For ZnS (zinc blende), I searched for the pressure that gives a volume per atom of 19.270 Å³ within 0.090 Å³, using calculations with PBE in Quantum ESPRESSO 7.5. I could only run the calculations at 0, 2, 4 and 6 GPa.

For a starting point I chose 0 GPa. This gave 20.062 Å³.

The value so far was too high. Since pressure lowers the volume per atom, I moved to 2 GPa, which gave 19.549 Å³.

I drew a straight line through my last two results, which crosses the target near 3.1 GPa. The nearest setting available was 4 GPa, giving 19.098 Å³.

Neither 2 GPa nor 4 GPa gives a result within the tolerance of the target, although the target of 19.270 Å³ lies between their results and the two settings are neighbours. The best I could get was 19.098 Å³ with 4 GPa. A straight line between the two results reaches the target at roughly 3.2 GPa.